### A search among crystals of space group Cm for a chosen formation energy

The task is to identify, from 9 crystals of space group Cm, a crystal whose formation energy equals -0.54 eV/atom within 0.05 eV/atom. I proceed candidate by candidate, calculating the formation energy with PBEsol in VASP 6.6.1.

Earlier calculations provide the volume per atom of every candidate, and I collect them here.

| candidate | volume per atom (Å³) |
|---|---|
| Al3GaIn2Sb2As4 | 26.52 |
| Al5SbAs5P | 23.42 |
| AlGa2AsP2 | 21.03 |
| Al2GaAu3Te6 | 30.20 |
| Ba2SrTi4PbO12 | 12.45 |
| HfTaSi3Ge | 15.65 |
| NaPTeH2O3 | 15.03 |
| Cs4As3Cl3 | 40.32 |
| Ta3Nb3As2P4 | 16.03 |

In earlier results for crystals of space group Cm, the volume per atom and the formation energy have mostly risen together, a larger volume per atom going with a higher formation energy. I follow this trend in picking the next candidate. For Al5SbAs5P, the first candidate, I obtain -0.27 eV/atom. As the value is too high, I went on to AlGa2AsP2, whose volume per atom of 21.03 Å³ is smaller. The calculation gives -0.42 eV/atom. On a linear estimate, the target corresponds to a volume per atom of about 19.12 Å³. Among the candidates not yet tried, Ta3Nb3As2P4 is closest with 16.03 Å³. Its result is -0.93 eV/atom. In all, I made three runs in this search. On the evidence of those runs and of the rule by which candidates were chosen, the crystal I was seeking should have a volume per atom between 16.03 Å³ and 21.03 Å³, but no candidate left untried lies in that interval. The closest value among my results was -0.42 eV/atom, obtained for AlGa2AsP2.